Which of 14 crystals of three elements has a volume per atom of 26.8 Å³, within 1.0 Å³? We answer this by calculating the volume per atom with PBE in the unnamed code, one candidate after the other.

For every candidate, the mean atomic mass is known beforehand and given below.

| candidate | mean atomic mass (u) |
|---|---|
| Ti16N15O (Im-3m) | 31.00 |
| NaSnCl3 (cubic perovskite) | 49.61 |
| Cd3HgTe4 (P-43m) | 131.03 |
| Al2GaP2 (P4mm) | 37.13 |
| ScSi2O3 (I4/mmm) | 24.85 |
| Cd3HgTe4 (P-4m2) | 131.03 |
| PdRu2B4 (P4/mmm) | 50.26 |
| Sn5PbS6 (P4/mmm) | 82.76 |
| Nb2PdSe5 (P31m) | 85.89 |
| VAl3F (Immm) | 30.18 |
| ScB2N3 (P-62m) | 18.10 |
| Sb2P3H (P6/mmm) | 56.24 |
| TiTa3Ge8 (C222) | 97.65 |
| TlPdIr (P-62m) | 167.67 |

For crystals of three elements, earlier results suggest that the volume per atom is mostly larger when the mean atomic mass is higher. The choice of candidates follows this trend.

First up is Cd3HgTe4 (P-43m), with a result of 36.4 Å³. The result is above the target. We move to a crystal with a lower mean atomic mass, Nb2PdSe5 at 85.89 u, and obtain 36.2 Å³. The target lies below this result, so the search continues with Al2GaP2, which has a lower mean atomic mass of 37.13 u. It yields 20.0 Å³. Drawing a straight line through the last two results, we expect the target near a mean atomic mass of 57.60 u. The closest remaining candidate is Sb2P3H at 56.24 u, which gives 20.4 Å³. Since the value is too low, we pick Sn5PbS6, whose mean atomic mass is higher at 82.76 u. The calculation gives 25.4 Å³. The search ends here without a match. Judging from the results so far and the rule that guided the search, the crystal we want should have a mean atomic mass between 82.76 u and 85.89 u, but none of the untried candidates falls in that range. The closest result was that of Sn5PbS6, at 25.4 Å³.